Selecting a crystal with a target longitudinal speed of sound from crystals that contain gallium

Among 10 crystals that contain gallium, the aim was to find one with a longitudinal speed of sound of 8.095 km/s within 0.100 km/s. The longitudinal speed of sound was calculated for one candidate at a time with LDA in SIESTA 5.4.2.

Previously calculated values of the mean nearest-neighbour distance for the candidates are summarised below.

```
candidate          mean nearest-neighbour distance (Å)
Ga4SbP3 (Amm2)                                  2.3803
GaAlP2 (P-4m2)                                  2.3515
AlGaBiP (Pmm2)                                  2.4827
Y2GaInN4 (P2/m)                                 2.2824
GaInAs2 (R3m)                                   2.4871
Ga2SbAs (P-4m2)                                 2.5165
GaN (rock salt)                                 2.1028
GaInAsN (P3m1)                                  2.1232
LiGa2Ni (Heusler)                               2.4960
GaAs (wurtzite)                                 2.4377
```

The choice was guided by earlier results for crystals that contain gallium, in which a larger mean nearest-neighbour distance mostly went with a lower longitudinal speed of sound.

The first candidate was Ga4SbP3, for which the longitudinal speed of sound came out as 5.412 km/s. Since the value fell short of the target, the next candidate had a smaller mean nearest-neighbour distance. This was GaInAsN (2.1232 Å), which gave 4.949 km/s. Contrary to the expected trend, GaInAsN gave a value further from the target, which showed that the mean nearest-neighbour distance was not the sole factor. The search was continued. The next candidate, GaN, was chosen for its smaller mean nearest-neighbour distance of 2.1028 Å, because the previous value was too low. It gave 8.101 km/s. This value agreed with the target of 8.095 km/s within the tolerance, and the crystal was taken as the one sought.